### Setting share of Cd replaced by Zn to reach a chosen Debye temperature in CdO (zinc blende)

For CdO (zinc blende), the question is which share of Cd replaced by Zn yields a Debye temperature of 225 K, within 9 K. The answer is sought through MACE-MPA-0 calculations performed with MACE. Only the settings 0, 25, 50, 75 and 100 % are accessible to the calculations.

The search begins at 100 %, which gives 399 K. An extreme setting was used for the first run, and the resulting value exceeded the target. The remaining settings all lie on one side of it. Of these, 50 % came next and gave 291 K.

A linear estimate from the last two results places the target near 19 %. At 25 %, the closest setting available, the value is 249 K. From the last two runs, a linear estimate puts the target at approximately 11 %. The nearest setting that can be used is 0 %, which gives 221 K. This lies within the tolerance, and the search ends here.

The complete record of runs, in the order in which they were made, is as follows.

\begin{tabular}{lr}
\hline
share replaced (\%) & elastic Debye temperature (K) \\
\hline
100 & 399 \\
50 & 291 \\
25 & 249 \\
0 & 221 \\
\hline
\end{tabular}